Searching crystals with the rock-salt structure for a target maximum zone-centre phonon frequency without LO shift

Task: find which of 14 crystals with the rock-salt structure has a maximum zone-centre phonon frequency without LO shift of 549.0 cm⁻¹ within 20.0 cm⁻¹, calculating the maximum zone-centre phonon frequency without LO shift with WC in GPAW 26.7.0 for one candidate at a time.

Mean nearest-neighbour distance for each candidate, from earlier calculations:

| candidate | mean nearest-neighbour distance (Å) |
|---|---|
| CdO | 2.34 |
| SnAs | 2.86 |
| HfN | 2.26 |
| LaTe | 3.20 |
| CeO | 2.46 |
| NbN | 2.19 |
| YSe | 2.85 |
| PbS | 2.95 |
| LiH | 2.01 |
| NaH | 2.40 |
| VH | 1.96 |
| InN | 2.32 |
| CdS | 2.70 |
| NbC | 2.22 |

The choice is guided by earlier results for crystals with the rock-salt structure: a larger mean nearest-neighbour distance mostly means a lower maximum zone-centre phonon frequency without LO shift. Start with CeO: 375.7 cm⁻¹. Too low, hence NbC, with mean nearest-neighbour distance 2.22 Å, which is smaller. It gives 535.5 cm⁻¹. So this crystal is the one sought.